Which of 13 crystals that contain silicon has an effective electron mass of 0.929 mₑ, within 0.030 mₑ? To find out, I calculated the effective electron mass of the candidates one at a time with HSE06 in the unnamed code. From earlier calculations, the band gap of every candidate is already known. The values are as follows.

| candidate | band gap (eV) |
|---|---|
| Si3Sn3N8 (Imm2) | 2.9 |
| Si2GeSn3N8 (Cm) | 2.5 |
| Li2SiF6 (P321) | 10.9 |
| Si3Sn3N8 (Cc) | 2.9 |
| Si6GeSn5N16 (P1) | 3.2 |
| BaSiO3 (cubic perovskite) | 3.3 |
| SiGe2Sn3N8 (Cm) | 2.1 |
| TiSiC2 (P-4m2) | 1.6 |
| Si3GeSn2N8 (Cc) | 3.5 |
| Li6Si2SnF18 (P3) | 8.7 |
| Si3Ge2SnN8 (Cc) | 4.3 |
| Li6SiSn2F18 (P3) | 8.2 |
| Si3Ge3N8 (Cc) | 4.9 |

Among crystals that contain silicon, a larger band gap has mostly gone together with a larger effective electron mass in earlier results, and this guided the search.

The first candidate was TiSiC2, for which the effective electron mass came out as 0.504 mₑ.

This value is too low. A larger band gap was called for, so I chose Si3Ge2SnN8, at 4.3 eV, which gave 0.363 mₑ.

Against the rule of thumb, Si3Ge2SnN8 took the value away from the target, which shows that the band gap is not all that counts. The search continued from there. To bring the value up, the next crystal needed a larger band gap. I took Li6Si2SnF18, with 8.7 eV, and the result was 1.401 mₑ.

That is too high, so I took a crystal with a smaller band gap next: Si3Ge3N8, with a band gap of 4.9 eV. It gave 0.377 mₑ.

That is too low, so I took a crystal with a larger band gap next: Li6SiSn2F18, with a band gap of 8.2 eV. It gave 0.920 mₑ.

At 0.920 mₑ, Li6SiSn2F18 meets the target of 0.929 mₑ, and no further runs were needed after five runs.